Take 12 crystals of space group I4_1/a that contain selenium. We're looking for a mean nearest-neighbour distance of 2.626 Å, to within 0.007 Å. We compute one candidate at a time, with PBEsol in VASP 6.6.1. We don't have to calculate the mean atomic mass. It's already known for every candidate:

```
candidate  mean atomic mass (u)
HfSnSe4                  102.18
ZrHfSe4                   97.60
SrMoSe4                   83.24
HfGeSe4                   94.50
CaMoSe4                   75.32
LaNbSe4                   91.28
BaMoSe4                   91.53
CaWSe4                    89.97
CaSeO4                    30.51
BiAsSe4                   99.96
SrWSe4                    97.89
WAsSe4                    95.77
```

Earlier results for crystals of space group I4_1/a that contain selenium show a pattern. Those with a higher mean atomic mass mostly have a larger mean nearest-neighbour distance. We use that to pick the next candidate.

We start with LaNbSe4. Its mean nearest-neighbour distance comes out at 2.516 Å.

The value is too low, so we move to a higher mean atomic mass. We take HfSnSe4 (102.18 u) and get 2.630 Å.

That is close enough to 2.626 Å. We are done after two runs.